Goal: find which of 12 crystals of space group C2/m comes to a formation energy of −0.380 eV/atom, within 0.060 eV/atom. I ran PBE+D3(BJ) in Quantum ESPRESSO, one candidate after another.

Known mean atomic mass of the candidates:

| candidate | mean atomic mass (u) |
|---|---|
| AuBiCl4 | 91.3 |
| Bi4Te2Se3S | 136.0 |
| Bi2Sb2Te3S3 | 114.0 |
| In4Se3S | 91.0 |
| CaMg3Cl8 | 33.0 |
| SbBr3 | 90.4 |
| AlCl3 | 33.3 |
| AgBiCl4 | 76.4 |
| MgCdS10 | 38.1 |
| Bi2Sb2Se5S | 108.8 |
| CuBiCl4 | 69.1 |
| Bi2Sb4Te9 | 136.9 |

In earlier results for crystals of space group C2/m, the formation energy is mostly higher when the mean atomic mass is higher. This trend guides the choice. I started with AuBiCl4, which gives −0.663 eV/atom. Too low. I moved to Bi2Sb2Se5S, whose mean atomic mass is higher at 108.8 u, and got −0.346 eV/atom. That is close enough to −0.380 eV/atom, so the search ends with this crystal.